Using r2SCAN in VASP, we search for the biaxial strain in the (111) plane at which the in-plane stress of C (diamond) comes to 25.893 GPa, allowing a deviation of 3.000 GPa. The calculations cover only the settings -2.4, -1.2, +1.2 and +2.4 %.

The search opens with a run at -1.2 %. It yields -16.312 GPa. So far the value is too low. Given that more stretching needs more tensile stress, the search turns to +1.2 %, where the calculation yields 14.609 GPa. From a linear estimate through the last two points, the target lies at about +2.1 %. At +2.4 %, the closest available setting, the calculation gives 27.611 GPa. With this value inside the tolerance, the search stops. It takes three runs in all.